Looking through crystals of space group C2/m for the right effective hole mass

This example shows how to search 12 crystals of space group C2/m for an effective hole mass of 1.4 mₑ, to within 0.1 mₑ, by calculating the effective hole mass of one candidate at a time with GLLB-SC in GPAW 26.7.0. Before these calculations, the crystal structures were relaxed with a different method, PBE+D3(BJ).

Here is the minimum direct gap of each candidate, as found in earlier calculations.

| candidate | minimum direct gap (eV) |
|---|---|
| CdHgBr4 | 3.464 |
| CdHgCl4 | 4.367 |
| HfSn2Se6 | 0.946 |
| PtSnS4 | 1.675 |
| HfSnSe4 | 1.339 |
| AlAuCl4 | 3.290 |
| Zr2PtSnS8 | 1.517 |
| PtSnSe2S2 | 1.180 |
| Mo2SeS3 | 1.746 |
| Cd2HgCl6 | 4.639 |
| HfSn2S6 | 1.845 |
| ZrHf3S8 | 1.782 |

Among crystals of space group C2/m, a larger minimum direct gap has mostly gone with a larger effective hole mass in earlier results, and this helps us decide what to try next.

The first candidate is CdHgBr4. Its effective hole mass comes out as 1.1 mₑ.

Since the value is too low, we look for a larger minimum direct gap. CdHgCl4 has 4.367 eV, and its result is 1.4 mₑ.

That falls within the tolerance, so the search among the crystals is complete.